## Selecting among crystals of space group R3m by minimum direct gap

The question is which of 9 crystals of space group R3m has a minimum direct gap of 1.72 eV, within 0.10 eV. The minimum direct gap is calculated with HLE17 in VASP 6.6.1, for one candidate at a time. Before these calculations, the structures were relaxed with r2SCAN.

The mean atomic mass is already known for all candidates. It is given in the table below.

```
candidate    mean atomic mass (u)
Al3GaInSb5                     87
Mg2ZnCd2Te5                    98
Al3GaInP5                      42
AlInAsP                        62
Al3In2As3P2                    60
GaInSe2                        86
ScAlSb2O6                      41
Al3GaInAs5                     64
CuCSN                          30
```

Earlier work on crystals of space group R3m gives a rule. A higher mean atomic mass mostly means a smaller minimum direct gap. The search follows this rule.

The first calculation is for ScAlSb2O6. Its minimum direct gap is 4.11 eV.

This is too high. So the next candidate should have a higher mean atomic mass. It is Al3GaInSb5, with a mean atomic mass of 87 u. It gives 0.25 eV.

A linear estimate from the last two results places the target near a mean atomic mass of 69 u. The closest remaining candidate is Al3GaInAs5 (64 u). It gives 0.74 eV.

The value is too low. So the search moves to a lower mean atomic mass. The next candidate is Al3GaInP5 (42 u), which gives 1.74 eV.

That matches the target. No further crystal needs to be checked.